# Selecting from crystals of space group R-3 by mean nearest-neighbour distance

For 11 crystals of space group R-3, the question is which one has a mean nearest-neighbour distance of 2.49 Å, give or take 0.03 Å. The mean nearest-neighbour distance of each candidate is calculated in turn with r2SCAN in the unnamed code. The mean atomic mass is already known for every candidate and is listed below.

```
candidate  mean atomic mass (u)
In2S3                        65
PdPt3Te8                    143
La2MnZnO6                    49
CoPtBr6                      92
CoPtCl6                      58
PdSnCl6                      55
TiNiO3                       31
ZnGeS3                       47
CoPtF6                       46
Al6Ru                        38
Zr3CN                        60
```

For crystals of space group R-3, earlier results suggest that the mean nearest-neighbour distance is mostly larger where the mean atomic mass is higher. Candidates are chosen with this in mind.

A first calculation for PdPt3Te8 yields a mean nearest-neighbour distance of 2.73 Å. Too high. The search turns to CoPtBr6, whose mean atomic mass of 92 u is lower, and finds 2.52 Å. With this result, the search has found its crystal.